This section searches for the share of P replaced by As that brings the lattice parameter a of LiMgP (half-Heusler) to 5.97 Å, to within 0.01 Å, using PBEsol calculations in VASP. Runs are possible at 0, 25, 50, 75 and 100 %, and not at any setting in between.

Starting at 75 %, the calculation gives 6.11 Å. With the result too high and only one point so far, a second run at 100 % is needed. It yields 6.15 Å. The change went the wrong way. A run at 25 %, on the other side, follows and gives 6.01 Å. A straight line through the last two runs reaches the target at about 4 %. The nearest available setting is 0 %, which gives 5.97 Å. This is within the tolerance of the target, so the search ends after four runs.